## Target surface energy for GaAlN2 (P-4m2), varying the thickness of a film with (100) faces

Target: a surface energy of 2.262 J/m² for GaAlN2 (P-4m2), within 0.004 J/m², to be reached by adjusting the thickness of a film with (100) faces. Runs use PBEsol in the unnamed code. We can run at 4.7, 7.9, 11 and 14.1 Å, nothing in between.

The first run, at 14.1 Å, gives 2.175 J/m². Result too low at the extreme setting used first. Only one side is left to try, starting with 7.9 Å: 2.184 J/m².

The last step went the right way but not far enough, so the next run is at 4.7 Å, further on. It gives 2.263 J/m². Close enough to 2.262 J/m², and the search stops here.